Among 13 films with (001) faces, we look for one whose ionisation energy is 9.3 eV, to within 0.2 eV. Each candidate is calculated separately with PBEsol, using VASP.

The following table gives the mean nearest-neighbour distance for each candidate, as obtained in earlier calculations.

```json
[
  {"candidate": "AgP2(001)", "crystal structure": "P2_1/c", "film": "14.2 Å", "mean nearest-neighbour distance (Å)": 2.2614},
  {"candidate": "ScNbO4(001)", "crystal structure": "P2/c", "film": "10.1 Å", "mean nearest-neighbour distance (Å)": 1.9177},
  {"candidate": "GeO2(001)", "crystal structure": "P4_12_12", "film": "5.4 Å", "mean nearest-neighbour distance (Å)": 1.7013},
  {"candidate": "LiGaO2(001)", "crystal structure": "P4_12_12", "film": "4.8 Å", "mean nearest-neighbour distance (Å)": 1.8227},
  {"candidate": "TiGeO4(001)", "crystal structure": "P-42_1m", "film": "11.8 Å", "mean nearest-neighbour distance (Å)": 1.8511},
  {"candidate": "AlAs(001)", "crystal structure": "Pa-3", "film": "7.0 Å", "mean nearest-neighbour distance (Å)": 2.4231},
  {"candidate": "CsCl(001)", "crystal structure": "rock salt", "film": "10.4 Å", "mean nearest-neighbour distance (Å)": 3.4193},
  {"candidate": "AgCl(001)", "crystal structure": "rock salt", "film": "13.6 Å", "mean nearest-neighbour distance (Å)": 2.6983},
  {"candidate": "PbS(001)", "crystal structure": "rock salt", "film": "14.7 Å", "mean nearest-neighbour distance (Å)": 2.8229},
  {"candidate": "CO2(001)", "crystal structure": "P4_12_12", "film": "4.2 Å", "mean nearest-neighbour distance (Å)": 1.2914},
  {"candidate": "CsSbO2(001)", "crystal structure": "C2/c", "film": "9.4 Å", "mean nearest-neighbour distance (Å)": 2.2044},
  {"candidate": "SrO(001)", "crystal structure": "rock salt", "film": "10.3 Å", "mean nearest-neighbour distance (Å)": 2.4841},
  {"candidate": "HfO2(001)", "crystal structure": "Pbca", "film": "5.0 Å", "mean nearest-neighbour distance (Å)": 1.9965}
]
```

Among films with (001) faces, a larger mean nearest-neighbour distance has mostly gone together with a lower ionisation energy in earlier results. This helps us decide which candidate to try next.

We start the search with HfO2(001) and obtain 7.4 eV. That lies below the target, so we look for a smaller mean nearest-neighbour distance. The choice is CO2(001), whose mean nearest-neighbour distance is 1.2914 Å, and the result is 9.2 eV. With this, the target of 9.3 eV is met, and the search among the crystals ends.